# Matching a target maximum gap near the Fermi level across point defects in crystals that contain silicon

We search 10 point defects in crystals that contain silicon for one with a maximum gap near the Fermi level of 0.71 eV, within 0.10 eV, and calculate each candidate in turn with r2SCAN in VASP 6.6.1. The table below lists the change in volume per atom of each candidate from earlier calculations.

```
candidate	crystal structure	defect	change in volume (%)
Os2Si3	Pbcn	P-doped, cell of 40 atoms	-0.024
FeSi	P2_13	Ru-doped, cell of 32 atoms	1.555
SiO2	P4_12_12	25% Sb	9.511
SiGe2	I-4m2	5% Sb	1.841
Mg8SiGe3	Pm-3m	P-doped, cell of 24 atoms	-1.328
SiPbC2	P3m1	Ga-doped, cell of 36 atoms	0.803
Al2SiO5	Pnma	Cr-doped, cell of 32 atoms	1.796
Na2CdSiO4	C222_1	Ga-doped, cell of 32 atoms	1.358
SiGe	R3m	4.76% P	-0.664
Si5GeSn2	P-42m	Ga-doped, cell of 32 atoms	0.019
```

The choice of candidates follows earlier results for point defects in crystals that contain silicon, in which those with a larger change in volume per atom mostly show a larger maximum gap near the Fermi level. Our first calculation, for Ga-doped SiPbC2, yields 0.47 eV. The value falls short, and Ru-doped FeSi (change in volume per atom 1.555 %, which is larger) comes next, giving 0.28 eV. The result for Ru-doped FeSi moves away from the target, against the rule of thumb, so the change in volume per atom does not decide everything. We need a higher result, so we take SiGe2 with 5% Sb, with a larger change in volume per atom of 1.841 %. The calculation gives 0.73 eV. That makes this crystal the one we want, and we stop here.